# Locating the biaxial strain in the (0001) plane that yields a desired maximum atomic spin moment for Fe5Si3 (P6_3/mcm)

For Fe5Si3 (P6_3/mcm), we vary the biaxial strain in the (0001) plane until the maximum atomic spin moment matches 1.67 μB to within 0.01 μB, calculated with LDA in CP2K. These calculations start from structures relaxed with PBEsol. Runs can be carried out only at -3.6, -2.4, -1.2 and 0 %, with no intermediate settings.

We start at 0 % and obtain 1.85 μB.

The first run used a setting at one end of the available range and gave a value above the target, so only settings on one side remain. The next run, at -2.4 %, gives 1.75 μB.

Linear estimation from the two latest runs gives about -4.3 %. The nearest available setting is -3.6 %, which returns 1.67 μB.

The search is complete after three runs, since this value matches the target within the tolerance.